**Finding a target effective electron mass among crystals of three elements**

The task is to find, among 11 crystals of three elements, one whose effective electron mass is 0.101 mₑ within 0.020 mₑ. The effective electron mass comes from AM05 calculations in VASP, run for one candidate at a time. These runs start from structures that had already been relaxed with PBEsol. Earlier calculations already provide the band gap of all candidates:

```
candidate,structure,band gap (eV)
Zn4TeS3,Cm,0.957
SrHfO3,P4mm,3.684
Si4PbC5,I-4,1.842
SrHfO3,P6_3/mmc,3.681
Zn3Te2Se,C222,1.134
TiSiO4,I4_1md,1.525
Ge2SiN4,Pm,2.944
Ge3N2O3,Cmc2_1,1.474
Si3Ge3N8,C2,3.000
CaClF,P4/nmm,5.588
Cd4TeS3,Cm,0.477
```

In earlier results for crystals of three elements, the band gap and the effective electron mass mostly rise together. A larger band gap therefore points to a larger effective electron mass, and that guides the choice.

The first candidate is SrHfO3 (P6_3/mmc), with an effective electron mass of 0.580 mₑ. To bring the value down, the next candidate has a smaller band gap: Si4PbC5 (1.842 eV). The result is 0.343 mₑ. Too high. The next candidate is Zn3Te2Se, whose band gap is smaller at 1.134 eV, and it gives 0.093 mₑ. That result is within the tolerance of the target, so this is the crystal the search was after.